The task: find one of 10 crystals of space group Cm whose minimum direct gap is 2.5 eV, within 0.1 eV. We calculate candidates one by one with TPSS in Quantum ESPRESSO. r2SCAN provides the relaxed structures. The calculations here start from them.

The table gives the known mean atomic mass of each candidate.

| candidate | mean atomic mass (u) |
|---|---|
| MgZnO2 | 30.4 |
| LaYSc2O6 | 41.4 |
| Zr3Hf3N4O6 | 60.1 |
| Sr4IBr7 | 86.4 |
| ZnSiO3 | 28.3 |
| BaSrTi2O6 | 41.7 |
| MgSiO3 | 20.1 |
| B4PN3 | 14.5 |
| Ca4IBr7 | 70.5 |
| Ta2O5 | 63.1 |

For crystals of space group Cm, earlier results link the two properties: when the mean atomic mass is higher, the minimum direct gap is mostly larger. We choose candidates with this in mind.

Candidate one is Ta2O5. The calculation gives 3.4 eV.

The result lies above the target. The next candidate needs a lower mean atomic mass. We take BaSrTi2O6 (41.7 u) and get 2.5 eV.

This crystal meets the target. No further calculation is needed.